Search for the pressure that gives InSb (P4/mmm) a target density

The pressure is to be found at which InSb (P4/mmm) has a density of 7.03 g/cm³, within 0.01 g/cm³. Calculations are done with PBEsol in SIESTA 5.4.2. Runs can be performed at the following settings only: 0, 0.5, 1 and 1.5 GPa.

At 0 GPa, the first result is 6.89 g/cm³. The value so far is too low. Since pressure raises the density, 0.5 GPa was run next. It gave 6.95 g/cm³. A straight line through the last two runs reaches the target at about 1.17 GPa. The nearest available setting, 1 GPa, gives 7.02 g/cm³. This is within the tolerance of the target, and the search ends.

A summary of every run is given below, in the order of execution.

```
pressure (GPa),density (g/cm³)
0,6.89
0.5,6.95
1,7.02
```